The task is to find, among 14 crystals that contain germanium, a crystal whose band gap is 3.66 eV within 0.20 eV. We use mBJ in VASP and calculate one candidate after the other. The atomic positions and cell shapes were relaxed with r2SCAN first. The table below lists the mean atomic mass of each candidate, which is already known.

```
candidate            mean atomic mass (u)
Si5Ge3 (Cm)                         44.79
KGeI3 (R3m)                         98.49
ZnGe2SnO7 (C2)                      40.12
Li2GeO3 (Cmc2_1)                    22.42
SiGe2SnO8 (Imm2)                    35.00
LaGeNO2 (Pmma)                      51.51
GeSn3Se4 (I4/mmm)                   93.08
GeSb2Te2Se2 (I-4m2)                104.18
ZrGeO4 (I4_1/a)                     37.98
Mg2Ag4GeSnSe8 (C2)                  81.45
Si7GeC8 (F-43m)                     22.83
Ge2Sn4Te3Se3 (P2/m)                103.32
Mg2GeSnAs3P (P1)                    61.96
GeC2O6 (C222)                       21.41
```

To choose the next candidate, we use a trend seen in earlier results for crystals that contain germanium: those with a higher mean atomic mass mostly have a smaller band gap. The first candidate is GeSb2Te2Se2, and its band gap comes out as 0.00 eV. That is too low, so the next candidate should have a lower mean atomic mass: LaGeNO2, with 51.51 u. It gives 0.56 eV. The result is below the target. We therefore pick a crystal with a lower mean atomic mass, GeC2O6 (21.41 u), and get 6.35 eV. The last two results, joined by a straight line, point to a mean atomic mass of about 35.39 u. Among those left, SiGe2SnO8 is closest at 35.00 u. It gives 3.64 eV. SiGe2SnO8 meets the target with 3.64 eV, after four runs.